At what pressure does the lattice parameter a of ZrHf2N2 (R3m) come to 3.162 Å, within 0.002 Å? Calculations with LDA in Quantum ESPRESSO 7.5 answer this. The available settings are limited to 0, 2.5, 5 and 10 GPa.

The first run, at 0 GPa, gives 3.173 Å. Our current value is too high, and pressure usually shortens the lattice parameters. The search therefore moves to 5 GPa, which gives 3.151 Å.

A straight line through the last two runs reaches the target at about 2.5 GPa. The nearest setting available is 2.5 GPa, which gives 3.162 Å. This lies within the tolerance around the target of 3.162 Å, and the search stops after three runs.